# Locating the biaxial strain in the (0001) plane at which Ba3SrNb2O9 (P6_3/mmc) attains a target band gap

For Ba3SrNb2O9 (P6_3/mmc), the biaxial strain in the (0001) plane required for a band gap of 3.969 eV within 0.004 eV is located by successive r2SCAN runs in VASP. Calculations are available only at the following settings: -2.25, -1.5, -0.75 and 0 %.

The search starts at −1.5 %, giving 3.989 eV. The value exceeds the target, and the direction of change is not yet known. A run at −2.25 % gives 4.007 eV. Taking the last two results as linear gives about −0.67 % for the target. The nearest available setting is −0.75 %, with 3.968 eV. This lies within the tolerance, and the search ends.